# Searching crystals of space group Fmmm that contain tantalum for a given Debye temperature

There are 11 candidates, all crystals of space group Fmmm that contain tantalum. The goal is a Debye temperature of 160.0 K, with a tolerance of 8.0 K. Calculations use PET-OMAD-S in UPET, one crystal at a time. The volume per atom of every candidate is known from earlier calculations. It is listed below.

```
candidate  volume per atom (Å³)
TaNbSi                     15.9
Ta2Ag                      17.2
ZrTa2                      18.8
TaMo2                      16.0
TaW2                       16.3
Ta2WMo2                    16.3
TaW2Si6                    13.7
Ta2Mo                      16.8
ZrTaSi                     17.1
HfTaSi                     16.9
TaMoSi                     15.0
```

The choice is guided by earlier results for crystals of space group Fmmm that contain tantalum. There, a larger volume per atom usually means a lower Debye temperature.

TaNbSi is calculated first. It gives 351.7 K.

The result exceeds the target. So the search moves to a larger volume per atom, picking Ta2Ag (17.2 Å³). The result is 218.3 K.

The result is too high. Next is ZrTa2, with a larger volume per atom (18.8 Å³). It gives 164.0 K.

This crystal fits the requirement. No further candidates are needed.